The question is which biaxial strain in the (0001) plane brings the band gap of ZnBeTeSe (P3m1) to 2.20 eV, within 0.01 eV. Each run uses HSE06@PBE in GPAW 26.7.0. The structures used here were relaxed with PBEsol in advance. Runs can be made at -1.5, -0.75, 0, +0.75 and +1.5 % and at no other settings.

Starting at -1.5 % gives 2.27 eV. The first run used the extreme setting and gave a value that is too high, so only settings on one side remain. The next is -0.75 %, which gives 2.24 eV. A linear estimate from the last two runs puts the target near +0.25 %. The closest setting, 0 %, yields 2.20 eV. The result lies within tolerance, and the search is complete after three runs.